**Searching zinc-doped crystals for a target change in volume per atom**

Our task is to find, among 12 zinc-doped crystals, a crystal with a change in volume per atom of -0.9 %, within 0.1 %. Each candidate gets its own SevenNet-0+D3(BJ) calculation in SevenNet.

The table below collects the distance to the site's neighbours of each candidate, as earlier calculations give it.

| candidate | crystal structure | defect | mean distance to neighbours (Å) |
|---|---|---|---|
| Ga5InP6 | Pmm2 | Zn-doped, cell of 24 atoms | 2.36 |
| In4TeSe2S | P3m1 | Zn-doped, cell of 32 atoms | 2.54 |
| Ga3InN4 | P6_3mc | Zn-doped, cell of 32 atoms | 2.03 |
| GaInAs2 | Amm2 | Zn-doped, cell of 32 atoms | 2.47 |
| AlGaSeS | P3m1 | Zn-doped, cell of 32 atoms | 2.36 |
| ScAl2InO6 | P-3m1 | Zn-doped, cell of 30 atoms | 2.06 |
| Al3GaO6 | R3 | Zn-doped, cell of 40 atoms | 2.09 |
| CsAlO2 | Fd-3m | Zn-doped, cell of 32 atoms | 1.95 |
| ScInCu2O4 | P-3m1 | Zn-doped, −1% biaxial strain in the (0001) plane, cell of 32 atoms | 2.12 |
| GaInS2 | R3m | Zn-doped, cell of 28 atoms | 2.37 |
| Cs3P2Cl9 | P-3m1 | Zn-doped, cell of 28 atoms | 2.19 |
| GaP | wurtzite | Zn-doped, cell of 36 atoms | 2.36 |

Earlier results for zinc-doped crystals show that those with a larger distance to the site's neighbours mostly have a smaller change in volume per atom. We use that to pick which candidate to try.

We start with Zn-doped GaP, and its change in volume per atom comes out at 0.2 %.

Too high. We move to a larger distance to the site's neighbours and take Zn-doped In4TeSe2S, whose distance to the site's neighbours is 2.54 Å. It gives -0.9 %.

Here we find it: this is the crystal we are after.